## Locating the biaxial strain in the (001) plane at which Sr2VO4 (I4/mmm) reaches a target density

Using VASP with r2SCAN, we locate the biaxial strain in the (001) plane at which Sr2VO4 (I4/mmm) reaches a density of 5.29 g/cm³ to within 0.01 g/cm³. The available settings are limited to -1.5, -0.75, 0, +0.75 and +1.5 %.

The search begins at +0.75 %, which gives 5.20 g/cm³.

We know that stretching a crystal usually lowers its density. As the present value is too low, the search continues with −0.75 % and obtains 5.29 g/cm³. The result meets the target of 5.29 g/cm³ within the tolerance, so the search stops after two runs.